To find the strain along [11-20] under uniaxial stress at which GaP (wurtzite) attains a band gap of 1.18 eV, within 0.01 eV, we performed a series of LDA calculations with CP2K. Since runs are possible only at 0, +0.8, +1.6 and +2.4 %, the answer is restricted to these values.

The first calculation, at 0 %, gives 1.26 eV. With the first run at the edge of the range giving too high a value, the search could continue in one direction only, and the run at +0.8 % then gave 1.17 eV. This is close enough to the target of 1.18 eV to fall within the tolerance, which ended the search.